Identification of a crystal with a specified ionisation energy among films with (11-20) faces

The search concerns which of 13 films with (11-20) faces has an ionisation energy of 4.6 eV to within 0.1 eV. Candidates are evaluated one by one using PBEsol in VASP 6.6.1.

For each candidate, the mean nearest-neighbour distance obtained in earlier calculations is summarised in the table below.

```
candidate,crystal structure,film,mean nearest-neighbour distance (Å)
GaCuS2(11-20),P3m1,7.5 Å,2.2329
ScGaHgO4(11-20),R3m,8.3 Å,1.9838
Al3Ga2SbAs4(11-20),R3m,6.1 Å,2.4703
Sr2SO(11-20),R-3m,5.9 Å,2.5606
NaInSe2(11-20),R-3m,6.0 Å,2.6861
ZnAlPS(11-20),R3m,13.4 Å,2.3009
GaCuO2(11-20),P6_3/mmc,5.9 Å,1.8484
HgPbS2(11-20),R3m,4.1 Å,2.4291
GaAlSb2(11-20),R3m,10.9 Å,2.6438
ScAlMgO4(11-20),R3m,6.5 Å,1.8871
In3As2N(11-20),P3m1,8.1 Å,2.3675
AlCuTe2(11-20),P3m1,6.4 Å,2.5646
ZnHgS2(11-20),P3m1,3.9 Å,2.2956
```

Earlier results for films with (11-20) faces show that a larger mean nearest-neighbour distance mostly goes with a lower ionisation energy, and this trend is used to guide the choice of candidates. For AlCuTe2(11-20), chosen as the starting candidate, the ionisation energy is found to be 5.2 eV. As the result is too high, NaInSe2(11-20) is calculated next, its mean nearest-neighbour distance of 2.6861 Å being larger. It yields 4.7 eV. With this value, the target of 4.6 eV is reached, and this crystal was taken as the answer after two runs.